### Finding the share of In replaced by Pb that gives In4As3P (Amm2) the distance to the site's neighbours we want

To find the share of In replaced by Pb at which the distance to the site's neighbours of In4As3P (Amm2) comes to 2.6967 Å (within 0.0050 Å), I did a series of GFN1-xTB calculations with tblite. Keep in mind that the calculations can only be done at 0, 6.25, 12.5 and 25 %.

At 25 %, the first result was 2.7434 Å.

After the first result came back too high at an end of the range, the search could only go one way. 12.5 % was next in line and returned 2.7099 Å.

Going by a straight line through the last two points, about 7.6 % should hit the target. The nearest setting, 6.25 %, gave 2.6964 Å.

With that, the target of 2.6967 Å is met within the tolerance, and the search is done.